Here there are 11 yttrium vacancies, and the goal is the one whose defect formation energy comes to 12.954 eV, within 0.300 eV. Each candidate is calculated separately with r2SCAN, using VASP 6.6.1.

From earlier calculations we already know the outward shift of the neighbours of each candidate, which is listed here:

| candidate | crystal structure | defect | mean outward shift of neighbours (Å) |
|---|---|---|---|
| YIn3N4 | Pm-3m | Y vacancy, cell of 31 atoms | 0.1 |
| YC2 | I4/mmm | Y vacancy, cell of 23 atoms | 0.1 |
| YNi2B2C | I4/mmm | Y vacancy, cell of 29 atoms | 0.0 |
| YB6 | Pm-3m | Y vacancy, cell of 27 atoms | 0.0 |
| Y3Au3Sb4 | I-43d | Y vacancy, cell of 39 atoms | 0.0 |
| YB2 | P6/mmm | Y vacancy, cell of 23 atoms | 0.0 |
| Y | hcp | Y vacancy, cell of 35 atoms | 0.0 |
| LaYAl2O6 | Imm2 | Y vacancy, cell of 39 atoms | 0.2 |
| YScN2 | P4/mmm | Y vacancy, cell of 31 atoms | 0.1 |
| YScAl2N4 | P2/m | Y vacancy, cell of 31 atoms | 0.0 |
| YTiGe | P4/nmm | Y vacancy, cell of 23 atoms | 0.0 |

We lean on earlier results for yttrium vacancies here, which show that those with a larger outward shift of the neighbours mostly also have a higher defect formation energy.

Beginning with the Y vacancy in YNi2B2C, we get a defect formation energy of 4.682 eV. The value is too low. The next choice is therefore the Y vacancy in LaYAl2O6, which has a larger outward shift of the neighbours of 0.2 Å, and its result is 13.152 eV. This is the one we wanted, and the search ends after two runs.